# Locating a target longitudinal speed of sound among crystals that contain indium

Which of 13 crystals that contain indium has a longitudinal speed of sound of 6.9 km/s, within 0.1 km/s? The longitudinal speed of sound is calculated with PBEsol+D3 in SIESTA for one candidate at a time.

Previous calculations provide the mean nearest-neighbour distance for all candidates.

| candidate | structure | mean nearest-neighbour distance (Å) |
|---|---|---|
| InAs | zinc blende | 2.631 |
| MgGaInO4 | R3m | 1.991 |
| MgGaInSe4 | R3m | 2.533 |
| AlGaIn2O6 | P-6m2 | 1.966 |
| ZnIn2SnO6 | R3 | 2.063 |
| Ga3InAs4 | P-43m | 2.483 |
| LiInO2 | R-3m | 2.207 |
| ZnIn2O4 | spinel | 2.064 |
| In3AsP2 | Imm2 | 2.559 |
| In2HgS4 | I-4 | 2.492 |
| AlInBiP | P3m1 | 2.513 |
| AlInSbP | P3m1 | 2.491 |
| InP | zinc blende | 2.547 |

Previous results for crystals that contain indium show mean nearest-neighbour distance and longitudinal speed of sound mostly moving in opposite directions, those with a larger mean nearest-neighbour distance having a lower longitudinal speed of sound. This guides the selection.

First, ZnIn2SnO6 is calculated. Its longitudinal speed of sound comes out as 5.9 km/s.

This is too low, so a crystal with a smaller mean nearest-neighbour distance comes next: AlGaIn2O6, with a mean nearest-neighbour distance of 1.966 Å. It gives 6.9 km/s.

This crystal is therefore the one sought, and the search ends.